**Finding the strain along [100] under uniaxial stress that gives Ta3SbO10 (Pm) a target volume per atom**

The task is to find the strain along [100] under uniaxial stress at which the volume per atom of Ta3SbO10 (Pm) reaches 16.47 Å³, within 0.02 Å³. Each run is a PBEsol calculation in VASP 6.6.1. Calculations can be performed at -3, -2, -1 and 0 % only.

Starting at 0 %, the run returns 16.60 Å³. The result is too high, and because stretching a crystal usually gives it more volume, the search moves to -1 %. This run gives 16.47 Å³. This value is close enough to the target, and the search stops here.